## Tuning the density of FeSi (P2_13) through the pressure

At which pressure does the density of FeSi (P2_13) come to 6.580 g/cm³, within 0.009 g/cm³? Calculations with PET-OMAD-S in UPET answer this. The data set covers 0, 1.5, 3, 4.5 and 6 GPa and no intermediate settings.

Starting at 0 GPa gives a value of 6.535 g/cm³. The value so far is too low. Since pressure raises the density, the next run uses 1.5 GPa, which gives 6.580 g/cm³. Since this lies within the tolerance of the target, no further runs are needed.